We seek, among 9 crystals of space group Pn-3m, a crystal with a minimum direct gap of 1.71 eV. A deviation of 0.09 eV is accepted. Each candidate is calculated separately with PBEsol, using Quantum ESPRESSO 7.5.

For each candidate, the volume per atom has already been calculated. We collect these values here.

```
candidate  volume per atom (Å³)
K3LiO2                   18.812
Cu2Se                    22.585
Mg3P2                    21.401
Mg3As2                   23.427
Rb3LiO2                  22.125
Li2S                     23.394
Na3LiO2                  12.913
Li2O                     11.809
Mg3Sb2                   28.709
```

We draw on earlier results for crystals of space group Pn-3m. In these, a larger volume per atom usually comes with a smaller minimum direct gap. The search is guided accordingly.

1. We begin with Rb3LiO2. The result is 1.08 eV.
2. Too low. We move to a smaller volume per atom and select K3LiO2, with 18.812 Å³. There the value is 1.64 eV.

The search is complete after two runs. This is the crystal sought.